# Volume per atom of ZrSiS (P4/nmm) as a function of biaxial strain in the (110) plane

At which biaxial strain in the (110) plane does the volume per atom of ZrSiS (P4/nmm) come to 16.78 Å³, within 0.03 Å³? Calculations with PBEsol in GPAW give the answer. Keep in mind that runs exist for -0.8, 0, +0.8 and +1.6 % only.

The search begins with a run at 0 %. The result is 16.56 Å³.

The value so far is too low. Since stretching a crystal usually gives it more volume, the next run moves to +0.8 %, which gives 16.77 Å³. That is close enough to the target of 16.78 Å³, and the search ends after two runs.